## Screening of crystals that contain strontium for a target maximum zone-centre phonon frequency without LO shift

Calculations with PBEsol in Quantum ESPRESSO are used to find, among 10 crystals that contain strontium, a crystal whose maximum zone-centre phonon frequency without LO shift equals 840.98 cm⁻¹ to within 30.00 cm⁻¹. Only one candidate is calculated at a time.

The volume per atom of each candidate, known from earlier calculations, is listed in the following table.

\begin{tabular}{lrr}
\hline
candidate & structure & volume per atom (Å³) \\
\hline
SrCa2Se3 & P-3m1 & 26.7 \\
SrCaPI & P4/mmm & 29.9 \\
SrPt6B2 & P6/mmm & 16.4 \\
SrTiGaIr & F-43m & 17.5 \\
SrCa2F6 & P-3m1 & 14.1 \\
SrHCl & P6\_3/mmc & 19.1 \\
SrAgSF & P4/nmm & 18.1 \\
SrZnF4 & P4/mmm & 13.0 \\
Sr2ZrTiO6 & Fm-3m & 12.9 \\
SrZnNF & P4/nmm & 13.9 \\
\hline
\end{tabular}

The choice of the next candidate was guided by earlier results for crystals that contain strontium, according to which the maximum zone-centre phonon frequency without LO shift mostly falls as the volume per atom rises. The search is started with SrAgSF, which gives 310.26 cm⁻¹. As the value falls short of the target, a candidate with a smaller volume per atom is chosen, namely SrZnF4 (13.0 Å³), which yields 420.62 cm⁻¹. Since the value is too low, the search moves to a smaller volume per atom. For Sr2ZrTiO6, with 12.9 Å³, 846.09 cm⁻¹ is obtained. This crystal is thus the one sought, and no further candidates were calculated. In total, three runs were made.